To find the biaxial strain in the (0001) plane that brings the strain normal to the plane of Zn3TeSeS (P3m1) to 1.451 %, within a tolerance of 0.100 %, a sequence of Stillinger-Weber calculations was run with LAMMPS 22 Jul 2025. Because runs can be performed only at -1.5, -0.75, +0.75 and +1.5 %, the discussion that follows is confined to these settings.

Starting at +0.75 %, one obtains −0.670 %. The result so far was too low, and since a crystal that is stretched in a plane usually gets thinner across it, the next run used −0.75 %, which gave 0.680 %.

On a linear estimate the target lies at about −1.61 %, and at −1.5 %, the nearest setting available, one obtains 1.405 %. Since this meets the target of 1.451 % within the tolerance, the search ended here, having required three runs in all.